# Search over biaxial strain in the (0001) plane for a target strain normal to the plane in Ni4Pt (R-3m)

We asked at which biaxial strain in the (0001) plane the strain normal to the plane of Ni4Pt (R-3m) reaches -1.140 %, to within 0.200 %, and answered this with EAM calculations in LAMMPS 22 Jul 2025. The setting can take only the values -2, -1, +1 and +2 %, and no other values were available for the calculations.

The first run, at +2 %, gives -1.549 %.

At this point the value is too low. It is known that a crystal that is stretched in a plane usually gets thinner across it. Following this, we chose -1 %, which gives 0.782 %.

Now the target is enclosed by the runs at -1 % and +2 %, and the next run is placed between them, at +1 %. It gives -0.781 %.

The target of -1.140 % lies between the results for the neighbouring settings +1 % and +2 %, but neither result is within the tolerance. The closest is +1 %, with -0.781 %. A straight line between the two results reaches the target at about +1.5 %.